We sought, among 13 crystals that contain phosphorus, a crystal with a density of 7.196 g/cm³ to within 0.200 g/cm³. Candidates were calculated one after another with PBE using VASP. The mean atomic mass of each candidate is already known and is listed below.

```
candidate,mean atomic mass (u)
Al2BP3 (P-3m1),26.28
Si4PI (F-43m),45.04
Al4B3P (P3m1),21.42
Sb4P (I4/mmm),103.60
Si2P (Pa-3),29.05
AsP2 (I4/mmm),45.62
Zn2P (P4/nmm),53.91
SbP3 (P-6m2),53.67
Al3BP2 (P4/mmm),25.62
TmP2 (cubic Laves),76.96
ReP2 (P4mm),82.72
BP2 (P4_2),24.25
Ga4As3P (Pm),66.83
```

The choice of candidates was guided by earlier results for crystals that contain phosphorus, in which a higher mean atomic mass mostly goes with a higher density.

1. The search started with Ga4As3P, whose density comes out as 4.829 g/cm³.
2. The value lies below the target. The next candidate, ReP2, has a higher mean atomic mass of 82.72 u and gives 8.558 g/cm³.
3. A straight line through the two most recent results meets the target at a mean atomic mass near 76.92 u. The nearest remaining candidate, TmP2 with 76.96 u, gives 7.196 g/cm³.

As this value matches the target within the tolerance, the search ends with this crystal, after three runs in total.